For NaBF4 (Cmcm), we look for the biaxial strain in the (001) plane that brings the density to 2.446 g/cm³, allowing a tolerance of 0.006 g/cm³. Each run is a PET-OMat-S calculation in UPET 0.3.1. The settings open to us are limited to -1, 0, +1 and +2 %, so only these can be considered.

The first run, at 0 %, gives 2.408 g/cm³. The result is too low. Physics helps with the next choice here: stretching a crystal usually lowers its density. Following this, we move to -1 %, which gives 2.449 g/cm³. Since this falls within the tolerance, the search ends after two runs.